Target: a lattice parameter b of 3.1619 Å for Sc3InN4 (C2/m), within 0.0100 Å. Setting to vary: share of Sc replaced by Al. Each value is calculated with PBE in VASP. The available settings are 0, 33.3, 66.7 and 100 %. No other values can be run.

Starting at 0 % gives 3.2390 Å.
The first run used the setting at one end of the range, and its value came out too high. Only settings on one side remain, so 66.7 % is next. It gives 3.0835 Å.
The linear estimate from the last two runs is about 33 %. We take 33.3 %, the closest available setting. The result is 3.1630 Å.
The target of 3.1619 Å is met at 33.3 %, with 3.1630 Å.